Finding the share of Zn replaced by Mg at which ZnSiN2 (Pna2_1) reaches a set lattice parameter b

The task is to find the share of Zn replaced by Mg at which ZnSiN2 (Pna2_1) has a lattice parameter b of 6.36 Å, within 0.01 Å. The runs use PET-OMAD-S in UPET. Only the following settings are available: 0, 25, 50, 75 and 100 %.

A first calculation at 100 % yields 6.48 Å.

Result of the first run: too high, at an extreme setting. That leaves the settings on one side only. Next: 75 %, which gives 6.41 Å.

Drawing a straight line through the last two results puts the target at about 57 %, so 50 % is run next and gives 6.36 Å.

That result is close enough to the target of 6.36 Å, and the search stops after three runs.